Setting the transverse strain of Mg2SiO4 (Imma) by strain along [001] under uniaxial stress

At what strain along [001] under uniaxial stress does the transverse strain of Mg2SiO4 (Imma) reach -0.10 %, within 0.02 %? Calculations with PET-OMAD-S in UPET 0.3.1 answer this. Runs are possible only at -1, -0.5, +0.5 and +1 %.

At -1 %, the result is 0.23 %. Current value: too high. Because a crystal that is stretched in one direction usually shrinks across it, we move to -0.5 %. Result: 0.11 %. A linear estimate from the last two points gives about +0.38 %. We run the closest available setting, +0.5 %, and get -0.11 %. This meets the target, -0.10 %, within the tolerance. The search took three runs.